Calculations with PBEsol, performed with VASP, are used to establish at which biaxial strain in the (001) plane the mean nearest-neighbour distance of Cs2PbO3 (Cmcm) comes to 2.4273 Å within 0.0020 Å. The settings open to calculation are restricted to 0, +1, +2 and +3 %.

At 0 %, the first run yields 2.3834 Å. The value obtained so far is too low. Since stretching a crystal usually moves its atoms apart, the next run is made at +1 %, which gives 2.3978 Å.

A straight line drawn through the last two points meets the target at about +3.0 %. The next run is carried out at the nearest available setting, +3 %, with the result 2.4281 Å. Since this falls within the tolerance, the search is complete, three runs having been made.